Which strain along [010] under uniaxial stress gives Sn2SeS3 (Pmc2_1) a minimum direct gap of 1.48 eV, within 0.01 eV? Runs with HSE06@PBE in GPAW settle it. Structures had been relaxed with PBE+D3(BJ) before these calculations. The search is limited to -2, -1, 0, +1 and +2 %, as runs at other settings are not possible.

The search starts at 0 %, with a result of 1.54 eV.
The result is too high, and a single run cannot tell which way to move. At +2 % it is 1.58 eV.
By a straight line through the last two points, the target lies at about −3.0 %. −2 % is the nearest setting and gives 1.47 eV.
This is within the tolerance of the target, so the search ends.

All runs described above are collected here in the order of execution.

```json
[
  {"strain (%)": 0, "minimum direct gap (eV)": 1.54},
  {"strain (%)": 2, "minimum direct gap (eV)": 1.58},
  {"strain (%)": -2, "minimum direct gap (eV)": 1.47}
]
```